The aim is to find, among 8 films with (110) faces that contain arsenic, a crystal with an ionisation energy of 5.51 eV, accepted within 0.03 eV. Each candidate is calculated separately with LDA, using GPAW 26.7.0. The calculations start from structures that were relaxed earlier with PBE. For each candidate, the band gap is already known from previous calculations and is listed below.

| candidate | crystal structure | film | band gap (eV) |
|---|---|---|---|
| Ga5As3P2(110) | – | 10 Å, P at the surface | 0.8 |
| InAs(110) | zinc blende | 8.8 Å | 0.7 |
| Al3SbAs2(110) | – | 12 Å, Sb at the surface | 0.5 |
| In5Sb2As3(110) | – | 11 Å, Sb at the surface | 0.3 |
| Al3As2P(110) | – | 12 Å, P at the surface | 1.0 |
| AlAs(110) | zinc blende | 18.2 Å | 0.9 |
| GaAs(110) | – | 10 Å, As at the surface | 0.8 |
| Ga5Sb2As3(110) | – | 10 Å, Sb at the surface | 0.3 |

Among films with (110) faces that contain arsenic, a larger band gap has mostly gone with a higher ionisation energy in earlier results. This trend guides the choice of candidates.

The first calculation is for GaAs(110). Its ionisation energy comes out as 5.17 eV. Since the value is too low, a candidate with a larger band gap is chosen next. This is Al3As2P(110), whose band gap is 1.0 eV, and its result is 5.56 eV. Because the value is too high, the search turns to AlAs(110), which has a smaller band gap (0.9 eV). The calculation gives 5.51 eV. That meets the target of 5.51 eV within the tolerance, and the search stops after three runs.